The task is to pick from 12 crystals of space group Im-3m the one whose Debye temperature comes within 20.0 K of 536.1 K. Calculations with PBEsol in Quantum ESPRESSO are run for one candidate at a time. The table below lists, for each candidate, the volume per atom obtained in earlier calculations.

```
candidate	volume per atom (Å³)
Sc3ZrRu4	16.1
Cs4I3Cl	43.2
ScZr3Ru4	16.6
Cs3RbI4	44.7
Cs4IBr3	40.2
Cs4ICl3	37.3
Sc4Al3Ru	18.0
TiRu4Si3	12.6
Al4RhIr3	13.3
TiAl3Ru4	13.4
Al3Ru4Si	12.9
Cs3RbCl4	32.6
```

Earlier results for crystals of space group Im-3m show that volume per atom and Debye temperature mostly move in opposite directions, so that a larger volume per atom tends to go with a smaller value of Debye temperature. We use this to guide the choice among the candidates.

For Cs3RbI4, our first candidate, the result is 122.3 K. The value lies below the target, so the next candidate should have a smaller volume per atom. We take Al4RhIr3, with 13.3 Å³, and obtain 428.9 K. We are below the target and therefore move to a smaller volume per atom. For TiRu4Si3, at 12.6 Å³, we find 573.3 K. We are above the target and therefore move to a larger volume per atom. For Al3Ru4Si, at 12.9 Å³, we find 548.1 K. We have therefore found the crystal we were looking for, after four runs in total.